## Finding the biaxial strain in its plane that gives a target electron affinity for SbAsN2 (single layer)

Target: electron affinity of SbAsN2 (single layer) equal to 3.05 eV within 0.01 eV, varying biaxial strain in its plane. Method PBE, code VASP. The setting can only take the values 0, +0.75, +1.5 and +2.25 %.

Starting at 0 % gives 3.02 eV. Result of the first run is too low, and it was taken at the outermost setting. The search therefore continues on the only side left, with +0.75 %, giving 3.05 eV. That is within the tolerance of the target, so the search stops here after two runs.